Here is the question. At which thickness of a film with (010) faces does the mean nearest-neighbour distance of SrAgBiSe3 (P2_1/m) reach 2.6698 Å, within 0.0030 Å? We answer it with PBEsol calculations in the unnamed code. Nothing between the listed points is computed. The available settings are 4.2, 6.3, 8.4 and 10.4 Å.

First try: 6.3 Å. That gives 2.7080 Å. The value is above the target. We do not yet know the direction, so the next run is at 8.4 Å. That gives 2.7096 Å. We moved away from the target. Turning around, we run at 4.2 Å and get 2.6700 Å. That result falls inside the tolerance. The search ends here, with three runs in total.